# Finding the biaxial strain in the (001) plane at which Al2NiCu (P4/mmm) reaches a target maximum zone-centre phonon frequency without LO shift

Here is how I found the biaxial strain in the (001) plane at which Al2NiCu (P4/mmm) has a maximum zone-centre phonon frequency without LO shift of 351.7 cm⁻¹, to within 2.0 cm⁻¹. All runs were done with PW91 in SIESTA. I should add that I can only run the calculations at 0, +1.2, +2.4 and +3.6 % and at nothing in between.

At 0 %, the first calculation came out at 344.7 cm⁻¹. With the first run at the very end of the range and its value too low, there was just one direction left to go. +2.4 % came next and gave 372.4 cm⁻¹. Because the target falls between the values at 0 % and +2.4 %, the obvious next setting was +1.2 %, which gave 356.2 cm⁻¹. No setting reached the target in the end. 0 % and +1.2 % are neighbours among the available settings, and 351.7 cm⁻¹ lies between their results, yet neither result falls within the tolerance. The closer of the two is +1.2 %, with 356.2 cm⁻¹, and a straight line between them reaches the target at about +0.7 %.